### Data for crystals that contain germanium: locating a given maximum zone-centre phonon frequency without LO shift

This section records a search among 12 crystals that contain germanium for one with a maximum zone-centre phonon frequency without LO shift of 222.6 cm⁻¹, with a tolerance of 20.0 cm⁻¹. Candidates are calculated one after another with MACE-MPA-0+D3(BJ) using MACE 0.3.16. The mean atomic mass of each candidate is already known and is listed below.

```
candidate              mean atomic mass (u)
SiGe2PbO8 (Cmmm)                         42
SiGe2SnO8 (Cmm2)                         35
HfNiGe (half-Heusler)                   103
ZnGeN2 (R3m)                             42
In2SiGeO7 (Cm)                           40
Y2TiGeO6 (R32)                           39
Si3Ge6SnPb2 (P31m)                       88
Zr3GeO8 (P-4m2)                          40
ZrGeO4 (P-4m2)                           38
Zn4Si3GeAs8 (P-4)                        64
SiGe2SnO8 (Pmmm)                         35
Si2GeSnO8 (P2/m)                         31
```

Previous work on crystals that contain germanium shows that a higher mean atomic mass usually goes with a lower maximum zone-centre phonon frequency without LO shift. Within crystals that contain germanium, this serves as a guide when choosing which candidate to calculate.

Beginning with Y2TiGeO6, the result is 652.9 cm⁻¹. The result is above the target, which points to a crystal with a higher mean atomic mass. Si3Ge6SnPb2, whose mean atomic mass is 88 u, gives 318.1 cm⁻¹. On a straight line through the two latest results, the target corresponds to a mean atomic mass of about 102 u. Among the remaining candidates HfNiGe is nearest, with 103 u. Its value is 231.6 cm⁻¹. This is the crystal sought, as its value is close enough to 222.6 cm⁻¹.